## Effective electron mass as a selection criterion for crystals that contain gallium

A crystal is sought among 10 crystals that contain gallium whose effective electron mass lies within 0.010 mₑ of 0.094 mₑ. The candidates are calculated in turn with PBE, run in GPAW. Structural relaxation preceded the calculations and was done with PBEsol.

Earlier calculations give the following values of band gap for the candidates.

```json
[
  {"candidate": "GaInS3", "structure": "R32", "band gap (eV)": 0.470},
  {"candidate": "AlGa10InAs2P10", "structure": "P1", "band gap (eV)": 0.566},
  {"candidate": "AlGaIn2O6", "structure": "P-6m2", "band gap (eV)": 1.883},
  {"candidate": "Ga2InAs2P", "structure": "Imm2", "band gap (eV)": 0.395},
  {"candidate": "AlGa4InAs3P3", "structure": "P1", "band gap (eV)": 0.974},
  {"candidate": "AlGa7As6P2", "structure": "Cm", "band gap (eV)": 0.904},
  {"candidate": "Lu2AlGaO6", "structure": "R3", "band gap (eV)": 4.468},
  {"candidate": "Al2Ga3N5", "structure": "Imm2", "band gap (eV)": 2.688},
  {"candidate": "LuAlGa2O6", "structure": "R3", "band gap (eV)": 3.242},
  {"candidate": "Sc3Ga2InN6", "structure": "P2/m", "band gap (eV)": 1.214}
]
```

The choice is guided by a trend seen in earlier results for crystals that contain gallium: where the band gap is larger, the effective electron mass is mostly larger.

1. For Ga2InAs2P, chosen first, the result is 0.036 mₑ.
2. The result is below the target. The next candidate should have a larger band gap, and AlGa4InAs3P3 (band gap 0.974 eV) gives 0.095 mₑ.

With a result this close to 0.094 mₑ, this crystal is the one looked for, and the search is complete.